I go through 12 crystals that contain germanium one by one, calculating the bulk modulus with SevenNet-0 in SevenNet, until one is within 5.0 GPa of 143.8 GPa. For each candidate the formation energy is already known from earlier calculations, as follows.

| candidate | structure | formation energy (eV/atom) |
|---|---|---|
| Fe6SiGeB | P-6 | −0.328 |
| WGe2 | I4/mmm | −0.018 |
| Zn3In2GeO8 | Cm | −1.560 |
| GeSn2N4 | Pm | 0.166 |
| Si4GeSn3 | R3 | 0.276 |
| Ge4Sn3Pb | Amm2 | 0.089 |
| Co3IrSi3Ge | R3 | −0.512 |
| TaSi3Ge4 | P-43m | 0.309 |
| Mg2SiGeO6 | Cm | −2.479 |
| Mg4SiGeSn2N8 | P1 | −0.651 |
| HfSiGeSnO8 | I-4m2 | −2.370 |
| Li2Al2Si3GeO12 | P1 | −2.638 |

For crystals that contain germanium, earlier results suggest that the bulk modulus is mostly lower where the formation energy is higher. I pick candidates on that basis. I begin with HfSiGeSnO8 and get 194.1 GPa. Too high. I switch to a higher formation energy, choosing Zn3In2GeO8 at −1.560 eV/atom: 144.6 GPa. That is the one. I stop here.